Finding the pressure at which K3AuO (Pm-3m) reaches a target band gap

Task: find the pressure that gave K3AuO (Pm-3m) a band gap of 0.658 eV, to within 0.009 eV. The calculations were done with r2SCAN in GPAW. Calculations were limited to the settings 0, 1.5, 3 and 4.5 GPa.

At 0 GPa, the first calculation gave 0.720 eV. With the first run at the end of the available range and its result too high, every remaining candidate lay on one side. We took 1.5 GPa next and obtained 0.655 eV. The value was within the tolerance of the target, which ended the search. Between the runs, interpolation gave about 1.43 GPa as the setting for exactly 0.658 eV.